This section determines the biaxial strain in the (0001) plane that brings the mean nearest-neighbour distance of Ti3VAl2C2 (P3m1) to 2.263 Å within 0.001 Å. The calculations use PBEsol in VASP. The setting must come from the list -1, 0, +1 and +2 %, as these are the only values at which a run is possible.

We start the search at 0 %, which gives 2.248 Å. So far the value is too low. Given that stretching a crystal usually moves its atoms apart, the search turns to +1 %, where the calculation yields 2.255 Å.

Drawing a straight line through the last two results, we expect the target at about +2.1 %. The nearest setting we can use is +2 %, which yields 2.263 Å. This meets the target 2.263 Å within the tolerance and ends the search after three runs.